To find a crystal with an elastic constant C11 of 51.9 GPa, within 0.8 GPa, among 10 crystals that contain tellurium, the candidates are calculated successively with bond-order in LAMMPS. The candidates, together with their volumes per atom from earlier calculations, are listed below.

| candidate | volume per atom (Å³) |
|---|---|
| Cd2TeSe (P3m1) | 30.671 |
| CdTe (zinc blende) | 34.089 |
| Zn4CdTe5 (R3m) | 28.580 |
| Cd5Te4Se (R3m) | 32.661 |
| ZnTe (wurtzite) | 27.410 |
| ZnCd4Te5 (R3m) | 32.669 |
| CdTe (wurtzite) | 34.087 |
| Cd2TeSe (R3m) | 30.657 |
| ZnCdTe2 (P3m1) | 30.706 |
| ZnTe (zinc blende) | 27.389 |

Among crystals that contain tellurium, a larger volume per atom has in earlier results mostly gone together with a lower elastic constant C11. The search draws on this tendency. The first calculation, for ZnCdTe2, gives an elastic constant C11 of 67.7 GPa. Since the value exceeds the target, the next candidate should have a larger volume per atom. The choice falls on CdTe (zinc blende) (34.089 Å³), which gives 52.0 GPa. This identifies the crystal sought, and the search concludes after two runs.